**A search of films that contain oxygen for a prescribed electron affinity**

One of 8 films that contain oxygen is to be identified whose electron affinity comes to 4.9 eV, within 0.1 eV. The candidates are calculated in turn with WC in GPAW 26.7.0. Structural relaxation preceded the calculations and was carried out with LDA. From earlier calculations, the band gap of the candidates is as follows.

| candidate | crystal structure | film | band gap (eV) |
|---|---|---|---|
| ZnCd2Sn3O9(0001) | – | 15 Å, Zn at the surface | 1.5 |
| Sc2TiSiO7(010) | Cm | 4.3 Å | 3.2 |
| MgCd2Sn3O9(0001) | – | 15 Å, Mg at the surface | 1.6 |
| SrCd2Sn3O9(0001) | – | 15 Å, Sr at the surface | 1.7 |
| ZrO2(100) | Pca2_1 | 10.4 Å | 3.5 |
| Mg2ZnO3(10-10) | P-3m1 | 5.1 Å | 2.0 |
| ZnO(100) | P4_2/mnm | 11.1 Å | 1.0 |
| CdSnO3(0001) | – | 15 Å, Cd at the surface | 1.5 |

Among films that contain oxygen, a larger band gap has mostly gone with a smaller electron affinity in earlier results, and the choice is made accordingly. The first calculation, for ZrO2(100), yields an electron affinity of 3.8 eV. Too low a result calls for a smaller band gap. The candidate Sc2TiSiO7(010), at 3.2 eV, gives 2.1 eV. Against the expected tendency, Sc2TiSiO7(010) lies further from the target than the previous candidate. The band gap is thus not the only factor, and the search goes on. Being below the target, the result points to a crystal with a smaller band gap. For CdSnO3(0001), with 1.5 eV, the calculation gives 4.9 eV. The search ends with CdSnO3(0001), which gives 4.9 eV and thus meets the target of 4.9 eV.